The aim is to find which of 11 crystals that contain niobium has a formation energy of 0.5135 eV/atom, within 0.1000 eV/atom. The formation energy is calculated for one candidate at a time with PBEsol in Quantum ESPRESSO. Each candidate's mean atomic mass is known beforehand and is given in the table below.

| candidate | mean atomic mass (u) |
|---|---|
| NbW3 (Cu3Au type) | 161.11 |
| NbCrW2C4 (Pmm2) | 70.08 |
| NaNbO3 (R3m) | 32.78 |
| Ta2NbC3 (P3) | 81.81 |
| TaNbAl6 (C2/m) | 54.47 |
| NbW2Mo2Si10 (Fmmm) | 62.22 |
| Nb3Mo3CN5 (P4mm) | 54.05 |
| Sr2NbAlO6 (Fm-3m) | 39.11 |
| LaNbS4 (C2/c) | 60.01 |
| TiNbC2 (Imma) | 41.20 |
| NbWMoO9 (P4mm) | 43.06 |

Earlier results for crystals that contain niobium show that those with a higher mean atomic mass mostly have a higher formation energy. This guides the choice of the next candidate. For the first candidate, NbWMoO9, the formation energy comes out as -2.0834 eV/atom. To bring the value up, NbW3 is calculated next, with a higher mean atomic mass of 161.11 u. It yields 0.5031 eV/atom. The result matches the target of 0.5135 eV/atom within the tolerance, so this crystal is the one sought.